This section describes how I searched 13 crystals that contain bromine for a density of 4.46 g/cm³ (within 0.20 g/cm³), computing the density for each candidate in turn with PBE+D3 in SIESTA. The following table lists the mean atomic mass of each candidate, which was known before the search.

```json
[
  {"candidate": "In2IBrO2", "structure": "P4mm", "mean atomic mass (u)": 78.07},
  {"candidate": "K2SrH2Br2", "structure": "P4/mmm", "mean atomic mass (u)": 46.81},
  {"candidate": "LiBr", "structure": "rock salt", "mean atomic mass (u)": 43.42},
  {"candidate": "Sb2IBrO2", "structure": "P4mm", "mean atomic mass (u)": 80.39},
  {"candidate": "NaAgBrCl", "structure": "R3m", "mean atomic mass (u)": 61.55},
  {"candidate": "Mg2AsBr", "structure": "R-3m", "mean atomic mass (u)": 50.86},
  {"candidate": "CdBiBrO2", "structure": "P2_1/m", "mean atomic mass (u)": 86.66},
  {"candidate": "AgAuIBr", "structure": "P3m1", "mean atomic mass (u)": 127.91},
  {"candidate": "NaBr", "structure": "rock salt", "mean atomic mass (u)": 51.45},
  {"candidate": "Ag2BrCl", "structure": "P4/nmm", "mean atomic mass (u)": 82.77},
  {"candidate": "Cs2LiBiBr6", "structure": "Fm-3m", "mean atomic mass (u)": 96.12},
  {"candidate": "K3LiBr4", "structure": "Pm-3m", "mean atomic mass (u)": 55.48},
  {"candidate": "As2IBrO2", "structure": "P4mm", "mean atomic mass (u)": 64.77}
]
```

For crystals that contain bromine, earlier calculations show that the density mostly rises with the mean atomic mass: a higher mean atomic mass usually comes with a higher density. This guided my choice.

Starting with AgAuIBr, I obtain 7.59 g/cm³.

Since the result exceeds the target, the next candidate has a lower mean atomic mass. I took Ag2BrCl (82.77 u) and obtained 6.07 g/cm³.

Because this is too high, I picked NaAgBrCl next, with a lower mean atomic mass (61.55 u). The calculation yields 4.30 g/cm³.

That is within the tolerance of the target, and I stopped the search at this crystal.